# Tuning the formation energy of Ga2S3 (Cc) by share of Ga replaced by In

At what share of Ga replaced by In does Ga2S3 (Cc) have a formation energy of -0.656 eV/atom, within 0.003 eV/atom? PET-OMat-S+D3(BJ) runs in UPET are used to find out. The available settings are 0, 25, 50, 75 and 100 %, and nothing in between can be run.

The first run, at 0 %, gives -0.772 eV/atom. Run one took an extreme setting and fell short. Settings on one side are all that is left. Trying 50 % gives -0.694 eV/atom. A straight line through the last two runs reaches the target near 74 %. The nearest available setting is 75 %, which gives -0.661 eV/atom. Right direction, too short a step. Moving on to 100 % gives -0.648 eV/atom. No setting hits the target. 75 % and 100 % are neighbours, and -0.656 eV/atom lies between their results, but neither result is within the tolerance. Closest is 75 %, with -0.661 eV/atom. A straight line between the two reaches -0.656 eV/atom at about 85 %.